Which strain along [110] under uniaxial stress brings the density of GeSn (I-4m2) to a set value

Using r2SCAN in VASP, we calculate the density of GeSn (I-4m2) at several values of the strain along [110] under uniaxial stress until it reaches 6.817 g/cm³, within 0.006 g/cm³. Here the available settings are -1, 0, +1 and +2 %, and results exist for no others.

We begin at 0 % and obtain 6.896 g/cm³.

As the value we have is too high, we use the fact that stretching a crystal usually lowers its density to decide where to go next. This points to +2 %, for which the calculation gives 6.813 g/cm³. This is within the tolerance, so the search ends here after two runs.